Objective: a volume per atom of 11.46 Å³ ± 0.04 Å³ for ScInN2 (R-3m), reached by adjusting the share of Sc replaced by Ga. Method: PET-OMAD-S+D3(BJ), run in UPET 0.3.1. Only 0, 33.3, 66.7 and 100 % are available as settings for the runs.

At 100 %, the first calculation yields 10.77 Å³. With 33.3 %, the next run gives 11.34 Å³. This follows from the first run, which used the outermost setting and returned a value that was too low, so only one side of the range was left to search. The value moved toward the target without reaching it. A run further on, at 0 %, yields 11.56 Å³. Outcome: no setting found. The results for the neighbouring settings 0 % and 33.3 % enclose the target, 11.46 Å³, but each lies outside the tolerance. Of the two, 0 % comes closest with 11.56 Å³, and interpolating linearly gives the target at roughly 15 %.